Tuning the lattice parameter a of AlIn2N3 (Cm) through the share of N replaced by Si

At which share of N replaced by Si does AlIn2N3 (Cm) reach a lattice parameter a of 18.08 Å, within 0.04 Å? This is answered with r2SCAN calculations in the unnamed plane-wave code. Only the settings 0, 4.17, 8.33 and 16.67 % are available for calculation.

A first calculation at 4.17 % gives 17.82 Å.

This value is too low. One run does not show which way to move, so a second run is made at 8.33 %. It gives 18.08 Å.

The target is met within the tolerance. The search ends with this run.